## A crystal with the target volume per atom among crystals that contain rubidium

Among 13 crystals that contain rubidium, I searched for one with a volume per atom of 24.2 Å³, to within 0.9 Å³, calculating candidates one by one with PBE in VASP.

The candidates and their mean atomic masses, which are already known:

| candidate | mean atomic mass (u) |
|---|---|
| Rb2Si2S (P4/mmm) | 51.8 |
| RbAg2SnSe4 (I-42m) | 92.0 |
| Rb2AuPtC6N6 (Fm-3m) | 44.9 |
| RbAu2 (P6/mmm) | 159.8 |
| RbCl3 (P6_3/mmc) | 48.0 |
| RbKF2 (R-3m) | 40.6 |
| Rb2ZrH4 (P6/mmm) | 38.0 |
| RbCl (CsCl type) | 60.5 |
| Rb2ZrH4 (I-42m) | 38.0 |
| RbP3 (Cu3Au type) | 44.6 |
| Rb4SbP3 (I4/mmm) | 69.6 |
| RbAg4 (P-62m) | 103.4 |
| Rb3NaO2 (Cmmm) | 51.9 |

Among crystals that contain rubidium, a higher mean atomic mass has mostly gone with a larger volume per atom in earlier results, so I let that guide which candidate to try.

For Rb2Si2S, the first candidate, I get 43.5 Å³. Too high, so I move to a lower mean atomic mass and pick Rb2ZrH4 (P6/mmm) (38.0 u). The result is 18.2 Å³. Going by a straight line through the last two results, the target lies near a mean atomic mass of 41.3 u. The closest remaining candidate is RbKF2, at 40.6 u, which gives 21.8 Å³. The value falls short, so the next candidate is RbCl3, with the higher mean atomic mass of 48.0 u. I get 30.8 Å³. Drawing a straight line through the two most recent results, the target corresponds to a mean atomic mass of roughly 42.6 u. Of the candidates left, RbP3 (44.6 u) is nearest, and its result is 20.8 Å³. To bring the value up I go to a higher mean atomic mass: Rb2AuPtC6N6 at 44.9 u gives 23.6 Å³. So this is the one, found after six runs.